The aim is to find which of 15 crystals that contain titanium has a volume per atom of 15.14 Å³, within 0.40 Å³. The volume per atom is calculated with PBEsol in VASP, one candidate at a time. The following table gives the known mean atomic mass of every candidate.

| candidate | structure | mean atomic mass (u) |
|---|---|---|
| TiP2 | P6/mmm | 36.60 |
| Ca2TiSnO6 | R3m | 34.27 |
| YTiO3 | P6_3/mmc | 36.95 |
| TiCo2O4 | spinel | 32.82 |
| TiInO3 | R3c | 42.14 |
| Ba4TiNbSn2O12 | I4/mmm | 55.98 |
| Y2TiAlO6 | Fm-3m | 34.87 |
| TiSi2GeO8 | P3m1 | 25.39 |
| TiCuW2 | R3m | 119.77 |
| HfTiGe2O8 | Immm | 41.63 |
| HfTiSi3Ge | C2 | 63.87 |
| Ba2ZrTiSe6 | P-3m1 | 88.76 |
| TiTaSi | half-Heusler | 85.63 |
| Ti2ZnNi | P4/mmm | 54.95 |
| TiSnC2 | P-4m2 | 47.65 |

Among crystals that contain titanium, a higher mean atomic mass has mostly gone with a larger volume per atom in earlier results, and the search makes use of this.

The first candidate is Ca2TiSnO6, whose volume per atom comes out as 12.38 Å³. Since the result is below the target, a crystal with a higher mean atomic mass is chosen next. This is TiSnC2, whose mean atomic mass is 47.65 u, and its result is 14.43 Å³. A straight line through the last two results places the target at a mean atomic mass of about 52.28 u. Of the remaining candidates, Ti2ZnNi comes nearest, with 54.95 u, and it gives 13.99 Å³. The value for Ti2ZnNi runs against the expected trend and lies further from the target. Other factors besides the mean atomic mass play a part, and the search continues. Because the last result is too low, the search moves to a crystal with a higher mean atomic mass, namely HfTiSi3Ge (63.87 u). The result is 15.22 Å³. This is close enough to the target of 15.14 Å³, and the search among the crystals ends here.